The question considered here is at which biaxial strain in its plane the band gap of Bi2TeSe2 (single layer) reaches 1.056 eV, to within 0.010 eV. It is answered by calculations with LDA in GPAW. It should be understood that results can be obtained solely at -1.6, -0.8, 0, +0.8 and +1.6 %.

The initial run is made at 0 %. It gives 1.083 eV. This is too high. Since a single run does not show in which direction to proceed, a second run is made at +0.8 %. It gives 1.019 eV. For the neighbouring settings 0 % and +0.8 %, the results lie on either side of the target of 1.056 eV. Neither is close enough to it. A linear estimate puts the target at about +0.34 %, and the closest of the available settings is 0 %, which gives 1.083 eV.